For Te (diamond), we need the volume per atom at which its pressure comes to 4.0 GPa within 0.2 GPa. We find it with revPBE runs in the unnamed code. Any run has to use one of 41.992, 43.9, 45.809 and 47.718 Å³.

At 45.809 Å³, the first result is 1.1 GPa. It is known that a smaller volume means a higher pressure. As the current value is too low, the search moves to 43.9 Å³ and obtains 2.4 GPa. A straight line through the last two runs reaches the target at about 41.6 Å³. The nearest available setting is 41.992 Å³, which gives 4.1 GPa. This lies within the tolerance of the target, so the search ends after three runs.